### Screening crystals that contain copper for a specified mean nearest-neighbour distance

Calculations with PBE in the unnamed code are used to find, among 9 crystals that contain copper, one whose mean nearest-neighbour distance equals 2.178 Å within 0.020 Å. One candidate is calculated at a time.

The mean atomic mass, known for all candidates, is given in the table below.

<table>
<tr><th>candidate</th><th>mean atomic mass (u)</th></tr>
<tr><td>CuSnPF (P4/mmm)</td><td>58.1</td></tr>
<tr><td>ZrZnCu2S4 (I-4)</td><td>51.5</td></tr>
<tr><td>Al4Cu15 (P4/mmm)</td><td>55.8</td></tr>
<tr><td>V2MnCuO7 (C2)</td><td>30.2</td></tr>
<tr><td>In3Ni2Cu2Sn (Pmm2)</td><td>88.5</td></tr>
<tr><td>Cu2SeO (P-6m2)</td><td>55.5</td></tr>
<tr><td>SrLaCuTeO6 (F-43m)</td><td>51.4</td></tr>
<tr><td>In3CuAu2PdSn (Pm)</td><td>128.4</td></tr>
<tr><td>Al3CuPt (P3m1)</td><td>67.9</td></tr>
</table>

The search draws on a tendency seen in earlier results for crystals that contain copper, where those with a higher mean atomic mass mostly also have a larger mean nearest-neighbour distance.

Calculated first, V2MnCuO7 has a mean nearest-neighbour distance of 1.764 Å. Too low, so the search moves to a higher mean atomic mass. Al3CuPt, with 67.9 u, gives 2.493 Å. A linear estimate from the last two results places the target near a mean atomic mass of 51.6 u. The closest remaining candidate is ZrZnCu2S4, at 51.5 u, which yields 2.345 Å. The value is above the target. Next comes a crystal with a lower mean atomic mass: SrLaCuTeO6, at 51.4 u. Its result is 2.166 Å. The search therefore ends with this crystal, having required four runs in total.